We search 15 crystals of space group C2/m that contain nitrogen for a density of 6.073 g/cm³, within 0.300 g/cm³, calculating one candidate at a time with MACE-MPA-0 in MACE. We already know the mean atomic mass of every candidate, so we list it here:

```
candidate   mean atomic mass (u)
ZrHf5N6                       89
YSc2In2N5                     48
TaNb4N5                       62
Y4AlN5                        45
Ti4AlN5                       29
ScGaIn2N4                     50
Sc5GaN6                       32
Lu3InN4                       87
Hf5SnN6                       91
NbNO                          41
YAl4N5                        27
Y3Sc2InN6                     46
Ti6CN5                        31
Sc5Al2N7                      27
Sc3GaIn2N6                    43
```

If we look at earlier results for crystals of space group C2/m that contain nitrogen, a higher mean atomic mass mostly comes with a higher density. We choose the next candidate with that in mind.

We begin with Sc5GaN6 and get 4.668 g/cm³. Too low. We move to a higher mean atomic mass and take Sc3GaIn2N6, whose mean atomic mass is 43 u. It gives 6.099 g/cm³. That matches what we want, so this crystal is our answer.